Sought is a crystal among 8 crystals of space group I4mm that contain silicon whose Fermi velocity is 7.71 ×10⁵ m/s (within 0.20 ×10⁵ m/s). Candidates are calculated one after the other with PBEsol, using VASP. For reference, volume per atom is listed below for all candidates, taken from calculations made earlier.

| candidate | volume per atom (Å³) |
|---|---|
| PtMoSi | 14.149 |
| InNiSi | 15.658 |
| WSiGe | 14.142 |
| VSiGe | 13.387 |
| TaSiGe | 15.149 |
| InAgSi | 18.730 |
| MoSiC | 11.433 |
| InAuSi | 19.068 |

The candidates were chosen with the help of a trend seen in earlier results for crystals of space group I4mm that contain silicon: where the volume per atom is larger, the Fermi velocity is mostly higher as well.

VSiGe is calculated first, and its Fermi velocity comes out as 4.88 ×10⁵ m/s. The value lies below the target, and a candidate with a larger volume per atom is taken: InNiSi (15.658 Å³), which gives 7.82 ×10⁵ m/s. The search is complete at this point. The crystal sought is this one, found after two runs.